The aim is to find, among 14 crystals that contain silicon, a crystal whose longitudinal speed of sound equals 8.526 km/s to within 0.200 km/s. Candidates are evaluated successively by SevenNet-0 calculations with SevenNet 0.13.0. Previously calculated values of the volume per atom are available for all candidates and are reported in the table that follows.

| candidate | structure | volume per atom (Å³) |
|---|---|---|
| NiPtSiGe | Pm | 14.5 |
| ZrSiO4 | I4_1/amd | 11.3 |
| LuScSi2O7 | C2/m | 12.3 |
| VMoSi4 | C2/m | 13.3 |
| SiCO4 | F-43m | 13.7 |
| ZrSiC2 | P3m1 | 13.3 |
| HfCu2Si2 | I4/mmm | 14.2 |
| SiGe6Pb | Amm2 | 25.8 |
| Co3IrSi8 | Cmmm | 13.6 |
| ZrNbSi4 | C2/m | 16.0 |
| Ti2WSi2 | P4/mbm | 15.0 |
| Mn2Al2SiGe | P4mm | 14.4 |
| FeCu2SiTe4 | Fmm2 | 26.9 |
| Si2Sn3 | Cm | 29.2 |

Among crystals that contain silicon, previous calculations indicate that a larger volume per atom generally accompanies a lower longitudinal speed of sound, and the selection is made accordingly.

We begin with LuScSi2O7, for which the longitudinal speed of sound comes out as 7.025 km/s.

The result being too low, the search proceeds to ZrSiO4, whose volume per atom of 11.3 Å³ is smaller. It returns 8.493 km/s.

With this result, the desired crystal has been found after two runs in total.